# Crystals that contain calcium: selection by volume per atom

This search covers 13 crystals that contain calcium. The target is a volume per atom of 26.38 Å³, within 1.00 Å³, calculated with PBE in VASP for one candidate at a time. For all candidates the mean atomic mass is known in advance, as listed here.

\begin{tabular}{lrr}
\hline
candidate & structure & mean atomic mass (u) \\
\hline
Ca3SiS & Pm-3m & 36.1 \\
CsRbCa2Y2Te6 & Amm2 & 103.5 \\
CaCdI2F2 & R-3m & 74.0 \\
CaTiPN & R3m & 33.2 \\
CaZrRh6Si4 & P6/mmm & 71.8 \\
Ca2Ni21B6 & Fm-3m & 47.5 \\
CaSO4 & Pmn2\_1 & 22.7 \\
Ca5ZnNi2 & I4/mcm & 47.9 \\
Ca2TiSnO6 & P4/mmm & 34.3 \\
CaSO3 & Pnma & 24.0 \\
BaCaZr2O6 & Amm2 & 45.6 \\
SrCa & P4/mmm & 63.8 \\
Ca2InAuO4 & P4/mmm & 57.0 \\
\hline
\end{tabular}

The choice is guided by earlier results for crystals that contain calcium: in these, a higher mean atomic mass mostly accompanies a larger volume per atom.

1. First, CaSO3 is calculated, giving 14.34 Å³.
2. The result falls short of the target, so the search turns to a higher mean atomic mass. With Ca2Ni21B6, whose mean atomic mass is 47.5 u, the value is 10.39 Å³.
3. Contrary to expectation, the result for Ca2Ni21B6 moved away from the target. This shows that the mean atomic mass alone is not decisive. The search proceeds. Since the result is too low, CaCdI2F2 is chosen next for its higher mean atomic mass of 74.0 u. The result is 35.77 Å³.
4. A straight line through the last two results puts the target at a mean atomic mass of about 64.2 u. Of the candidates left, SrCa comes nearest (63.8 u), and it gives 48.73 Å³.
5. The result for SrCa moved away from the target, contrary to the rule of thumb. The mean atomic mass therefore does not decide the matter alone. The search continues. As the value is above the target, Ca5ZnNi2 is tried next, having a lower mean atomic mass (47.9 u). It yields 26.48 Å³.

This crystal fulfils the requirement. No further candidates are examined.